### Finding a crystal with the wanted effective electron mass among crystals of four elements

Our target is an effective electron mass of 0.288 mₑ, within 0.020 mₑ, among 14 crystals of four elements. The effective electron mass is calculated one crystal at a time with PBE+D3(BJ) in SIESTA. The geometries come from an earlier relaxation with PBEsol. From earlier calculations we already know the minimum direct gap of each candidate:

```
candidate           minimum direct gap (eV)
B3SbAsP (Cm)                          1.098
SiGeSnN4 (P2_1/m)                     1.902
Ga3SbAsP (Cm)                         0.540
GaIn4AsP4 (Cm)                        0.633
Mg2SiGeO6 (Cc)                        3.755
MgZnSi2O6 (R3)                        4.857
AlInCu2O4 (P-3m1)                     1.375
AlGaIn2S6 (Cm)                        1.677
Al2GaInS6 (Pm)                        1.483
MgCd2HgTe4 (Pm)                       0.849
Mg2Hg2OF6 (Pmmn)                      2.148
MgZn2CdO4 (Cm)                        0.879
Sr2Li2TeC (Pmn2_1)                    0.635
Al3SbAsP (Cm)                         0.901
```

We can use a trend from earlier results. For crystals of four elements, the effective electron mass is mostly larger where the minimum direct gap is larger.

The first candidate, Ga3SbAsP, comes out at 0.049 mₑ. That is too low, so next we take a crystal with a larger minimum direct gap: Mg2Hg2OF6, whose minimum direct gap is 2.148 eV. It gives 0.521 mₑ. A linear estimate from the last two results points to a minimum direct gap of roughly 1.354 eV. The closest remaining candidate is AlInCu2O4, at 1.375 eV, which gives 0.503 mₑ. The value is too high. Going to a smaller minimum direct gap, the next candidate is GaIn4AsP4 at 0.633 eV, giving 0.057 mₑ. Going by a straight line through the last two points, a minimum direct gap of about 1.017 eV should hit the target. The nearest candidate left is B3SbAsP (1.098 eV), giving 0.295 mₑ. This is the crystal we were looking for, found after five runs.